This search goes through 13 crystals of space group P4/mmm, calculating the longitudinal speed of sound of each in turn with PBEsol in the unnamed code, until one reaches 6.59 km/s within 0.07 km/s. Each candidate's mean nearest-neighbour distance, known from earlier calculations, is shown in the table.

```
candidate  mean nearest-neighbour distance (Å)
TaCo2Ru                                 2.6038
NbCo6Mo                                 2.5065
Zr2Hf2O                                 2.4172
HfVSiC                                  2.3000
Li5MoAs2N                               2.2056
Y2Sc5AlN8                               2.1918
Li5ZrAs2N                               2.2397
HfTa3C4                                 2.2251
BaCaSn2O6                               2.1901
PdMoSi2                                 2.5869
ZnPt                                    2.6503
Re3W                                    2.6859
TiTaAl2                                 2.8068
```

For crystals of space group P4/mmm, a larger mean nearest-neighbour distance has mostly gone with a lower longitudinal speed of sound in earlier results. The choice is guided by that.

A first calculation, for TiTaAl2, returns 5.69 km/s.

Since the result falls short of the target, ZnPt follows, with a smaller mean nearest-neighbour distance of 2.6503 Å, and yields 4.42 km/s.

This time the rule fails: ZnPt moves away from the target, so more than mean nearest-neighbour distance is at play. The search proceeds. Since the result falls short of the target, HfTa3C4 follows, with a smaller mean nearest-neighbour distance of 2.2251 Å, and yields 6.56 km/s.

This is the crystal that was looked for. It meets 6.59 km/s, and the search needed three runs.